Using r2SCAN in the unnamed code, the change in volume per atom was computed candidate by candidate to find, among 12 hafnium-doped crystals that contain silicon, one at -4.139 % within 0.300 %.

Prior calculations supplied the distance to the site's neighbours for the candidates, which is tabulated as follows.

```
candidate,crystal structure,defect,mean distance to neighbours (Å)
Ti3MoSi8,Imm2,"Hf-doped, cell of 60 atoms",2.713
Si3Ge2SnN8,Pm,"Hf-doped, cell of 28 atoms",2.009
Nb3Si,Pm-3n,"Hf-doped, cell of 32 atoms",2.993
YSi2,I4_1/amd,"Hf-doped, cell of 30 atoms",3.004
Ti3Ta3Si2C4,P3m1,"Hf-doped, cell of 48 atoms",2.266
BaMg2Zn2Si3,P-4m2,"Hf-doped, cell of 32 atoms",3.289
TiCoSi,P-62m,"Hf-doped, cell of 27 atoms",2.844
TiNbSi4,F222,"Hf-doped, cell of 36 atoms",2.882
V5SiB2,I4/mcm,"Hf-doped, cell of 32 atoms",2.367
NiSi2,fluorite,"Hf-doped, cell of 24 atoms",2.607
ZrTiSi4,Amm2,"Hf-doped, cell of 30 atoms",2.736
TiTaSi2Ge2,C2,"Hf-doped, cell of 36 atoms",2.920
```

Earlier results for hafnium-doped crystals that contain silicon showed that those with a larger distance to the site's neighbours mostly had a smaller change in volume per atom. This trend guided the choice of candidates.

For Hf-doped NiSi2, calculated first, the change in volume per atom came out as 5.862 %.

To lower the result, we selected Hf-doped BaMg2Zn2Si3, whose distance to the site's neighbours of 3.289 Å was larger, and obtained -3.939 %.

This value fell within the tolerance, so the crystal was accepted and the search was concluded.